We ask at which share of K replaced by W the density of K (bcc) reaches 6.657 g/cm³, within 0.900 g/cm³. We answer this with PBE calculations in VASP 6.6.1. Calculations are available only at 0, 25, 50, 75 and 100 %.

We begin with 25 %, which gives 3.113 g/cm³. The first value is too low. To learn which way to move, we run at 50 %. This gives 7.273 g/cm³. The search is complete after two runs, as this result lies within the tolerance. Interpolating the runs, we estimate that 46.3 % would give exactly 6.657 g/cm³.